## The volume per atom of Cs2O (R-3m) as the biaxial strain in the (0001) plane is varied

We want to know the biaxial strain in the (0001) plane for which the volume per atom of Cs2O (R-3m) comes to 33.703 Å³ within 0.060 Å³. Calculations with PBEsol, carried out in VASP, will tell us. For this task, the runs have been set up at -1, 0, +1 and +2 % and at no other settings.

As a starting point we take +2 %, and the result is 34.604 Å³.
Our current result is too high, and we know that stretching a crystal usually gives it more volume. This tells us which side of the range to search, and the next run, with +1 %, gives 34.277 Å³.
The linear estimate based on the last two runs is about -0.8 %. Since -1 % is the nearest setting we have, we run there and find 33.526 Å³.
Because the target falls between the results for -1 % and +1 %, we move to 0 %, between these two settings, and get 33.812 Å³.
No available setting meets the target of 33.703 Å³. It lies between the results for the neighbouring settings -1 % and 0 %, yet both miss it by more than the tolerance allows. Of these, 0 % comes closest with 33.812 Å³, while linear interpolation between them places the target at roughly -0.4 %.